This section asks what biaxial strain in the (111) plane brings the density of K3BiO3 (P2_13) to 4.280 g/cm³. A tolerance of 0.006 g/cm³ applies, and the calculations use PBEsol in GPAW. No settings other than -2.25, -1.5, -0.75 and 0 % can be run.

The first setting tried is -2.25 %. It gives 4.389 g/cm³.

Because stretching a crystal usually lowers its density, the search can respond to a value that is too high in a definite way. It continues with -1.5 %. That run gives 4.353 g/cm³.

The last two runs define a straight line that meets the target at roughly +0.02 %. The setting 0 % lies closest to this. It gives 4.276 g/cm³.

This lies within the tolerance of the target, and the search ends.